# Which of the crystals of space group Cm has the wanted density?

Task: which of 10 crystals of space group Cm has a density of 5.35 g/cm³, within 0.10 g/cm³? We calculate the density with PET-OMat-S in UPET, one candidate at a time.

For every candidate, the mean atomic mass is known in advance. Here it is.

| candidate | mean atomic mass (u) |
|---|---|
| Al3Ga2In3PN7 | 43.4 |
| AlGa3Au2P6 | 68.0 |
| ScAl2In3N6 | 44.0 |
| Si3Ge2C5 | 29.0 |
| Ge2Bi2Te5 | 133.5 |
| GeSn6C5 | 70.4 |
| Al2GaInN4 | 36.8 |
| GaInP2 | 61.6 |
| Al4AsP3 | 34.5 |
| B4SbN3 | 25.9 |

We use a trend from earlier results. In crystals of space group Cm, a higher mean atomic mass usually comes with a higher density.

1. The first candidate is Al3Ga2In3PN7. The calculation gives 5.20 g/cm³.
2. This is too low. So we pick a crystal with a higher mean atomic mass: ScAl2In3N6, with 44.0 u. It gives 5.26 g/cm³.

This is the crystal we were looking for.